Question: which of 12 crystals that contain hafnium has a mean nearest-neighbour distance of 2.64 Å, within 0.02 Å? The mean nearest-neighbour distance is calculated for one candidate at a time with r2SCAN in the unnamed plane-wave code. For guidance, the table gives the already known mean atomic mass of every candidate.

| candidate | structure | mean atomic mass (u) |
|---|---|---|
| Hf2Al3Pd | R-3m | 90.72 |
| KLaHf2O6 | P4/mmm | 63.10 |
| ZrHf2TiN4 | C2/m | 69.01 |
| HfMo5CN5 | P3m1 | 61.69 |
| Zr3HfCN3 | Pm-3m | 63.27 |
| HfPb3O8 | Immm | 77.34 |
| HfPtSi | half-Heusler | 133.89 |
| Hf3TaN4 | P4/mmm | 96.56 |
| Hf5Al2C3 | R-3m | 98.24 |
| Mg2HfGeO6 | R3 | 39.57 |
| ZrHfSe4 | R-3m | 97.60 |
| Hf2Ti3TaN6 | Cm | 63.80 |

As earlier results for crystals that contain hafnium show, a higher mean atomic mass usually means a larger mean nearest-neighbour distance. Candidates are chosen with this in mind. HfMo5CN5 was calculated first and gives 2.18 Å. Too low. Moving to a higher mean atomic mass, the next candidate is Hf5Al2C3 (98.24 u), which gives 2.40 Å. Next, HfPtSi, picked for its higher mean atomic mass of 133.89 u because the last value was too low. It returns 2.63 Å. That matches the target of 2.64 Å, and the search ends after three runs.